For Rh2O3 (R-3c), the aim is an effective hole mass of 2.30 mₑ within 0.01 mₑ, reached by varying the biaxial strain in the (10-10) plane. The runs use PBEsol in GPAW. Runs can be carried out at 0, +0.5, +1 and +1.5 %, and at no other setting.

The search begins at 0 %, where the result is 2.12 mₑ.
The value from the first run, made at the end of the available range, is too low. The search accordingly moves to the settings that remain on one side, beginning with +0.5 %, which gives 2.17 mₑ.
Following a straight line through the two latest results leads to about +1.80 %. The nearest setting, +1.5 %, produces 2.30 mₑ.
This value lies within the tolerance of the target, so the search stops here.